We search 10 crystals with the Heusler structure that contain iron for one with a shear modulus of 73 GPa, within 2 GPa, computing candidates one by one with SevenNet-l3i5 in SevenNet.

From earlier calculations, the formation energy of every candidate is already known:

| candidate | formation energy (eV/atom) |
|---|---|
| TaAlFe2 | −0.493 |
| TaFe2W | −0.161 |
| ScTaFe2 | −0.249 |
| VAlFe2 | −0.471 |
| TiTaFe2 | −0.344 |
| FeRu2Bi | 0.337 |
| Mn2FeSi | −0.294 |
| FeRu2Pb | 0.371 |
| CrAlFe2 | −0.239 |
| MnAlFe2 | −0.236 |

Among crystals with the Heusler structure that contain iron, a higher formation energy has mostly gone with a lower shear modulus in earlier results, and the search uses this as a guide. For CrAlFe2, the first candidate, the result is 59 GPa. Since the result falls short, the next pick has a lower formation energy: VAlFe2 at −0.471 eV/atom, yielding 54 GPa. With VAlFe2, the value moved away from the target despite the rule of thumb. Since formation energy does not settle it alone, the search continues. With the result too low, we turn to TaAlFe2, which has a lower formation energy (−0.493 eV/atom). Result: 73 GPa. With this result, the crystal that was looked for is found after three runs.